Setting the volume per atom of IrRu3 (P-3m1) by varying the biaxial strain in the (11-20) plane

Sought: the biaxial strain in the (11-20) plane that brings the volume per atom of IrRu3 (P-3m1) to 14.160 Å³, within 0.040 Å³. Each run uses r2SCAN in VASP. Runs are restricted to -2, -1, 0, +1 and +2 %, and the search is confined to these settings.

A first run at 0 % yields 13.741 Å³. It is known that stretching a crystal usually gives it more volume. Because the current value is too low, the next run used +1 % and obtained 13.935 Å³. Drawing a straight line through the last two results puts the target near +2.2 %. The run at +2 %, the nearest setting, gives 14.137 Å³. That meets the target: at +2 %, the result is 14.137 Å³, after three runs.